Matching a required Debye temperature within a set of crystals of space group R-3m

Calculations with PET-OMat-S in UPET are used to find which of 11 crystals of space group R-3m has a Debye temperature of 432 K, within 10 K. They are made for one candidate at a time.

The following table gives, for each candidate, the volume per atom obtained in earlier calculations.

```
candidate	volume per atom (Å³)
GaInN2	11.4
Pb2TeSe	32.6
Pt4GeSe5	19.1
Li4BrCl3	18.0
HfNb6N7	11.2
TiAl2Rh	15.5
Rb3Ag3As2	31.8
Sc4GaN5	11.2
Al7Ag	16.6
Pt4GeTe5	22.5
Pt4GeS5	16.6
```

The choice is guided by what earlier results show for crystals of space group R-3m: a larger volume per atom usually comes with a lower Debye temperature.

We begin with Li4BrCl3 and obtain 347 K.

The result lies below the target. We therefore turn to a crystal with a smaller volume per atom, namely Al7Ag (16.6 Å³), and obtain 354 K.

The value falls short, so we pick GaInN2, whose volume per atom is smaller at 11.4 Å³. It yields 433 K.

With this, the crystal that matches the target of 432 K has been found.